At which thickness of a film with (0001) faces does SiO2 (P3_221) reach a minimum direct gap of 5.700 eV, within 0.010 eV? We answer that by running HSE06@PBE calculations in GPAW 26.7.0. All structures had already been relaxed with PBEsol before these calculations. We can only run it at 5.5, 7.3, 9.1 and 10.9 Å, so those are the settings to pick from.

Starting at 7.3 Å, we get 5.582 eV. That's too low, and from one run we can't tell which way to go, so we try 9.1 Å. It gives 5.702 eV. This result meets the target within the tolerance, and with two runs made, we're finished.